The task is to find a biaxial strain in the (0001) plane for Ba2TiVS6 (P-3m1). At that biaxial strain in the (0001) plane, the volume per atom should be 23.88 Å³, within 0.07 Å³. Calculations with SevenNet-0 in SevenNet 0.13.0 answer this. The settings at which a calculation may be performed are restricted to -2, -1, 0, +1 and +2 %.

The search begins at 0 %. There the value is 23.15 Å³.

So far the result was too low. It is known that stretching a crystal usually gives it more volume. That pointed to +2 % as the next setting. The run gave 23.90 Å³. At +2 % the value is 23.90 Å³. That is within the tolerance. The search is done after two runs.